**Finding a target band gap among crystals that contain mercury**

Which of 8 crystals that contain mercury has a band gap of 1.791 eV, within 0.070 eV? We calculate the band gap one candidate at a time with HSE06 in the unnamed code.

We start from the known mean atomic mass of all candidates:

```
candidate	mean atomic mass (u)
MgHgO2 (R-3m)	64.2
Hg3PbSe4 (P-43m)	140.6
AlAgHg2S4 (I-42m)	83.0
CdHg3O4 (Pm-3m)	97.3
Cu2HgSiTe4 (I-42m)	108.3
Hg2C (antifluorite)	137.7
Cd4HgTe4Se (Imm2)	124.0
HgCdTe2 (P3m1)	142.1
```

To choose candidates, we use a trend from earlier results: among crystals that contain mercury, a higher mean atomic mass mostly comes with a smaller band gap. A first calculation for Cu2HgSiTe4 yields 0.861 eV. The result falls short of the target. Next comes AlAgHg2S4, whose mean atomic mass is lower at 83.0 u, and it yields 1.576 eV. Since the value is too low, we choose MgHgO2, with a lower mean atomic mass of 64.2 u, and obtain 3.290 eV. After three runs, the search stops short of the target of 1.791 eV. Together, the rule and the results place the mean atomic mass between 64.2 u and 83.0 u, but no untried candidate lies in that interval. AlAgHg2S4 comes closest, at 1.576 eV.